We want to find the strain along [1-100] under uniaxial stress at which GaInAsN (P3m1) has a mean nearest-neighbour distance of 2.2343 Å, give or take 0.0007 Å. To find it, we run PBEsol calculations in VASP 6.6.1. The available settings are limited to 0, +1.2, +2.4 and +3.6 %.

At 0 %, the first calculation yields 2.2369 Å. The value from the first run, made at one end of the range of settings, is too high. The remaining candidates all lie on one side of it. Taking +2.4 % next, we get 2.2304 Å. A straight line through the last two runs reaches the target at about +1.0 %. The nearest setting available is +1.2 %, which gives 2.2347 Å. This lies within the tolerance around the target of 2.2343 Å, and the search stops after three runs.